Calculations with LDA in PySCF determine the thickness of a film with (110) faces at which the minimum direct gap of SnSeS (Imma) comes to 0.42 eV, within 0.02 eV. Before these calculations, all structures had been relaxed with PBE. Runs are available only at 5.4, 8.1, 10.8 and 13.5 Å.

A first calculation at 5.4 Å yields 0.84 eV.

With the extreme setting, the first result was too high. The search therefore continued on the one remaining side with 10.8 Å, which gave 0.42 eV.

This meets the target of 0.42 eV within the tolerance, and the search stops after two runs.